We search 11 crystals of the ReO3 type for an elastic constant C11 of 528.8 GPa, within 20.0 GPa, calculating one candidate at a time with PBE in CP2K.

Earlier calculations give the mean nearest-neighbour distance of each candidate:

```
candidate,mean nearest-neighbour distance (Å)
YF3,2.188
MoO3,1.915
OsO3,1.875
YCl3,2.636
YBr3,2.788
TcO3,1.885
YH3,2.100
WO3,1.904
WS3,2.335
ReO3,1.880
WSe3,2.472
```

Earlier results on crystals of the ReO3 type point to a trend: where the mean nearest-neighbour distance is larger, the elastic constant C11 is mostly lower. This trend guides the choice.

The first candidate is WSe3. It gives 171.7 GPa. The result falls short, so we pick MoO3, whose mean nearest-neighbour distance is smaller at 1.915 Å. We obtain 537.3 GPa. The result lies within the tolerance of the target, which makes this the crystal we seek.